Transverse speed of sound across crystals that contain cadmium

The aim is a transverse speed of sound of 1.76 km/s, within 0.04 km/s, among 13 crystals that contain cadmium. Each candidate gets its own AM05 calculation in SIESTA. Below, each candidate with its mean atomic mass, which is known beforehand.

| candidate | mean atomic mass (u) |
|---|---|
| LiLaCdP2 (Pmmm) | 64.0 |
| Cd3SeS2 (Imm2) | 80.1 |
| SrCd (CsCl type) | 100.0 |
| Zn2CdHgS4 (Cm) | 71.5 |
| Cd2SeS (P-4m2) | 84.0 |
| CsRbCd2Br6 (Fm-3m) | 92.3 |
| Cd2NF (R-3m) | 64.5 |
| CdCuS2 (P3m1) | 60.0 |
| NaCd3 (Cu3Au type) | 90.1 |
| CdS (wurtzite) | 72.2 |
| Cd2TeSe (P3m1) | 107.8 |
| RbKCd2F6 (Fm-3m) | 46.3 |
| MgCdO2 (P3m1) | 42.2 |

Guiding the choice: in earlier results for crystals that contain cadmium, those with a higher mean atomic mass mostly had a lower transverse speed of sound.

A first calculation on MgCdO2 returns 2.45 km/s.

With the value too high, Cd3SeS2 comes next for its higher mean atomic mass of 80.1 u, and it gives 1.82 km/s.

The two most recent results, joined by a straight line, point to a mean atomic mass of roughly 83.7 u. Cd2SeS, with 84.0 u, is the nearest remaining candidate, and its calculation gave 1.78 km/s.

Close enough to 1.76 km/s. This crystal is the one, found after three runs.